We search 12 crystals of two elements for a crystal with an estimated Vickers hardness of 10 GPa, accepting deviations up to 1 GPa. Each candidate is calculated separately with LDA in GPAW 26.7.0.

Earlier calculations provide the bulk modulus for every candidate, and these values are collected in the table below.

| candidate | structure | bulk modulus (GPa) |
|---|---|---|
| SiGe3 | P-4m2 | 80 |
| SnC7 | P-43m | 300 |
| Si5Sn | P3m1 | 82 |
| SiSn | wurtzite | 66 |
| AlSb | zinc blende | 57 |
| BP | wurtzite | 177 |
| SiC | wurtzite | 231 |
| InAs | wurtzite | 61 |
| AlAs | wurtzite | 76 |
| Si7Ge | P-43m | 94 |
| SnC | zinc blende | 145 |
| BAs | zinc blende | 148 |

Earlier results for crystals of two elements show that those with a higher bulk modulus mostly also have a higher estimated Vickers hardness, and this guides the choice of the next candidate.

The first candidate is SnC7, for which the estimated Vickers hardness comes out as 33 GPa. To bring the value down toward the target, a crystal with a lower bulk modulus is chosen next: SnC, at 145 GPa, which gives 14 GPa. The straight line through the last two results hits the target near 112 GPa in bulk modulus. Of the crystals left, Si7Ge is nearest, with 94 GPa. It comes out at 9 GPa. The crystal therefore matches the target within the tolerance and is the one the search was looking for.